Among 10 crystals of three elements, the goal is a volume per atom of 12.106 Å³, within 0.600 Å³. Candidates are calculated individually with PBEsol using VASP. The table below lists the mean atomic mass of each candidate, which is known in advance.

\begin{tabular}{lr}
\hline
candidate & mean atomic mass (u) \\
\hline
Al2SbAs (P3m1) & 62.7 \\
Nb3W2Si3 (P6\_3/mcm) & 91.3 \\
Zr2CS (P6\_3/mmc) & 56.6 \\
CsTlH2 (R-3m) & 84.8 \\
ZrSiC2 (P3m1) & 35.8 \\
InSbSe3 (Cc) & 94.7 \\
Li3VO4 (Pnma) & 17.0 \\
Cd5PbS6 (P3m1) & 80.1 \\
Zn4GeS6 (Cc) & 47.9 \\
Li2PtF6 (P4\_2/mnm) & 35.9 \\
\hline
\end{tabular}

Among crystals of three elements, the earlier results show a trend: a higher mean atomic mass mostly comes with a larger volume per atom. This tells us where to look. First up is InSbSe3, and its volume per atom is 27.435 Å³. The value is above the target. A crystal with a lower mean atomic mass is needed, so I took Li3VO4 (mean atomic mass of 17.0 u), and it gives 10.770 Å³. Since the result is too low, I moved to a crystal with a higher mean atomic mass, namely ZrSiC2 (35.8 u), which gives 13.177 Å³. To sum up the three runs: the results and the search rule point to a mean atomic mass somewhere between 17.0 u and 35.8 u for the crystal we want. Looking through the candidates not yet tried, none has a mean atomic mass in that interval. The best result so far remains 13.177 Å³, for ZrSiC2.